Pressure and the Fermi velocity of MnCo2 (CdI2 type): locating a target value

Exercise: at which pressure does the Fermi velocity of MnCo2 (CdI2 type) reach 3.000 ×10⁵ m/s, within 0.004 ×10⁵ m/s? We answer this with calculations using LDA in GPAW. Only the following settings can be computed: 0, 2.5, 5 and 7.5 GPa.

The first run is at 0 GPa. It gives 2.975 ×10⁵ m/s. The first run used a setting at one end of the range, and its value is too low. Only settings on one side remain. The next run uses 2.5 GPa. It gives 3.002 ×10⁵ m/s. The target of 3.000 ×10⁵ m/s is reached within the tolerance. The search ends after two runs. The exact target of 3.000 ×10⁵ m/s would lie at about 2.31 GPa, by interpolation between the runs.